Solution: choosing the biaxial strain in the (001) plane that gives CdCuAgSiTe4 (I-4) its wanted density

Sought is the biaxial strain in the (001) plane that brings the density of CdCuAgSiTe4 (I-4) to 5.94 g/cm³, to within 0.01 g/cm³, as calculated with PBEsol in VASP 6.6.1. Only the following settings are available: -0.8, 0, +0.8 and +1.6 %.

The first run, at 0 %, gives 5.91 g/cm³.

The value so far is too low. Since stretching a crystal usually lowers its density, the next setting is -0.8 %, which gives 5.94 g/cm³.

Since this lies within the tolerance of the target value, no further runs are needed.